Search for a target minimum direct gap among crystals of space group I-42m

Which of 9 crystals of space group I-42m has a minimum direct gap of 0.664 eV, within 0.100 eV? The minimum direct gap is calculated for one candidate at a time with PBEsol in VASP.

For each candidate, the mean nearest-neighbour distance from earlier calculations is as follows.

| candidate | mean nearest-neighbour distance (Å) |
|---|---|
| KHf2BiO6 | 2.1716 |
| Zr2HfSiO8 | 1.8874 |
| La2WO6 | 2.0636 |
| ScZr2CuO6 | 2.1383 |
| Zr3TiS8 | 2.4298 |
| Cs2HgSnTe4 | 3.0367 |
| CsYSn2O6 | 2.1905 |
| In4SbP3 | 2.5810 |
| BaSrHf2O6 | 2.1992 |

In earlier results for crystals of space group I-42m, those with a larger mean nearest-neighbour distance mostly showed a smaller minimum direct gap. Candidates are chosen with this in mind.

Starting with In4SbP3, the result is 0.170 eV.

Since the value is too low, Zr3TiS8 follows, with its smaller mean nearest-neighbour distance of 2.4298 Å. The result is 0.706 eV.

This crystal is therefore the one sought, and the search ends.